Using PBE in VASP, we search for the pressure at which the volume per atom of Sr2TiSnO6 (Fm-3m) equals 12.928 Å³ within 0.020 Å³. Keep in mind that runs exist for 0, 1.5, 3, 4.5 and 6 GPa only.

We start at 6 GPa and get 12.604 Å³. The current value is too low. We know that pressure lowers the volume per atom. That points to 3 GPa as the next setting, and it gives 12.821 Å³. A linear estimate based on the last two runs points to about 1.5 GPa. We take the nearest available setting, 1.5 GPa, which gives 12.938 Å³. This is within the tolerance, so the search ends here.

The table gives the complete set of runs described above, from first to last.

```
pressure (GPa)  volume per atom (Å³)
6                             12.604
3                             12.821
1.5                           12.938
```